We want the thickness of a film with (110) faces that brings the mean nearest-neighbour distance of NbC (rock salt) to 2.12 Å, to within 0.01 Å. Calculations with PBEsol in the unnamed plane-wave code are used to find it. In this workflow the setting can take the values 6.3, 7.9, 9.4 and 11 Å and nothing in between.

A first run at 9.4 Å yields 2.16 Å. The value is too high. With only one run we cannot tell the direction, so we try 6.3 Å next and get 2.12 Å. That is close enough to 2.12 Å to fall within the tolerance, and the search stops after two runs.